### Searching among films with (001) faces that contain tin for a chosen surface energy

In this example we have 14 films with (001) faces that contain tin and want to find one whose surface energy is 0.48 J/m², within 0.05 J/m². The surface energy is calculated for one candidate at a time, using r2SCAN in the unnamed code. We can draw on earlier calculations here, since they give the mean nearest-neighbour distance of every candidate. The table that follows summarizes them.

| candidate | crystal structure | film | mean nearest-neighbour distance (Å) |
|---|---|---|---|
| IrSnSe(001) | P2_1/c | 8.9 Å | 2.479 |
| AuSnSb(001) | P2_13 | 13.3 Å | 2.690 |
| SnO2(001) | Pbcn | 7.9 Å | 2.013 |
| CuAgSn(001) | I4/mmm | 6.4 Å | 2.684 |
| GeSnO4(001) | P2_1/c | 10.3 Å | 1.868 |
| CaRu4Sn6(001) | I-42m | 9.8 Å | 2.669 |
| Ge2SnO6(001) | C2/c | 7.9 Å | 1.802 |
| InAuSn(001) | C2/m | 17.4 Å | 2.824 |
| Ni3Sn2(001) | Pnma | 4.1 Å | 2.463 |
| AuSn4(001) | Ccce | 9.8 Å | 2.785 |
| Cu3Sn(001) | Pmmn | 14.3 Å | 2.592 |
| PtSn4(001) | Ccce | 12.8 Å | 2.701 |
| Cu2AgSn(001) | Cmcm | 11.0 Å | 2.685 |
| ZnSnO3(001) | C2/m | 11.8 Å | 1.945 |

For films with (001) faces that contain tin, earlier results suggest that a larger mean nearest-neighbour distance usually goes together with a lower surface energy. This gives us a useful hint about which candidate to try next.

1. Our first choice is SnO2(001). Its surface energy turns out to be 1.73 J/m².
2. This is too high, so we next try a crystal with a larger mean nearest-neighbour distance: InAuSn(001), whose mean nearest-neighbour distance is 2.824 Å. It gives 0.38 J/m².
3. Estimate by straight line: mean nearest-neighbour distance ≈ 2.764 Å. Next AuSn4(001) (2.785 Å): 0.43 J/m².

Since this result falls within the tolerance, we have found the crystal that matches 0.48 J/m², after three runs.